The goal was to identify which of 13 crystals of space group Fd-3m has a formation energy of −3.30 eV/atom to within 0.10 eV/atom. For this purpose, the formation energy was calculated with PBEsol in VASP, one candidate after another.

For each candidate, the mean nearest-neighbour distance obtained in earlier calculations is given in the table below.

```
candidate,mean nearest-neighbour distance (Å)
ZrHfC2,2.3135
La2Si2O7,1.9558
Zn2Re2O7,1.9899
RbFe2O6,1.9451
Ta2Hg2O7,2.0544
RbOs2O6,2.0488
Cu3S4,2.2475
RbIn,3.5302
Y2Mn2Se7,2.5329
Sc2Hf2O7,2.0810
FeRu,2.5791
RbW2O6,2.0758
Sc2Si2O7,1.8455
```

Among crystals of space group Fd-3m, earlier results indicate that a larger mean nearest-neighbour distance is mostly accompanied by a higher formation energy. This relation was used to select the next candidate. We began with Y2Mn2Se7, for which the calculation yields −0.99 eV/atom. As the value lies above the target, the search continued with Sc2Si2O7, which has a smaller mean nearest-neighbour distance of 1.8455 Å and gives −3.26 eV/atom. This candidate is accordingly the crystal in question, which brought the search to an end.